AuPdSn8 (C222): matching a target density through the biaxial strain in the (001) plane

Our goal was a density of 8.29 g/cm³, within 0.02 g/cm³, for AuPdSn8 (C222). The question was which biaxial strain in the (001) plane gave this, and we found out by calculation with PBE in GPAW 26.7.0. We could only run calculations at -2, -1, 0, +1 and +2 %, so we limited the search to these settings.

We started at +2 % and got 8.01 g/cm³. We were too low at this stage. Since stretching a crystal usually lowers its density, we moved to 0 %, on the side that should correct this. That run gave 8.18 g/cm³. The last two runs defined a straight line, which met the target at about −1.3 %. We chose −1 % as the nearest setting, and it gave 8.28 g/cm³. The value lay within the tolerance, and the search was complete after three runs.

Here are all of the runs from this walkthrough, listed in the order they were made.

<table>
<tr><th>strain (%)</th><th>density (g/cm³)</th></tr>
<tr><td>2</td><td>8.01</td></tr>
<tr><td>0</td><td>8.18</td></tr>
<tr><td>−1</td><td>8.28</td></tr>
</table>